# Crystals of space group P4_2/mnm: picking one by its transverse speed of sound

We have 8 crystals of space group P4_2/mnm and want one whose transverse speed of sound is 6.03 km/s, give or take 0.07 km/s. We calculate the transverse speed of sound for one candidate after another with CHGNet 0.3.0 in the chgnet package. The mean atomic mass is known for each crystal, and we list it below:

| candidate | mean atomic mass (u) |
|---|---|
| TiO2 | 27 |
| GeO2 | 35 |
| HfO2 | 70 |
| SnO2 | 50 |
| Al2MoO6 | 27 |
| Ga2MoO6 | 37 |
| SiO2 | 20 |
| In2MoO6 | 47 |

Earlier results for crystals of space group P4_2/mnm show that those with a higher mean atomic mass mostly have a lower transverse speed of sound. We use that to pick which candidate to try.

Our first calculation, for GeO2, gives a transverse speed of sound of 4.08 km/s. The result is below the target, so we go for a lower mean atomic mass. With SiO2, at 20 u, we get 6.03 km/s. That matches what we want, so this crystal is our answer.